# Minimum direct gap of InSe (single layer) as a function of strain along a shortest lattice vector under uniaxial stress

The task is to determine the strain along a shortest lattice vector under uniaxial stress that brings the minimum direct gap of InSe (single layer) to 1.777 eV, allowing a deviation of 0.010 eV. Each run is a PBE calculation in CP2K 2026.2. Consider only 0, +1, +2 and +4 %, since runs at any other setting are not possible here.

The run at 0 % returns 1.833 eV. The first value is too high, and it was obtained at an end of the range. Only one direction is left. Setting +1 % gives 1.773 eV.

The value is accepted. In total, two runs were made. The exact value 1.777 eV corresponds, by interpolation between runs, to about +0.93 %.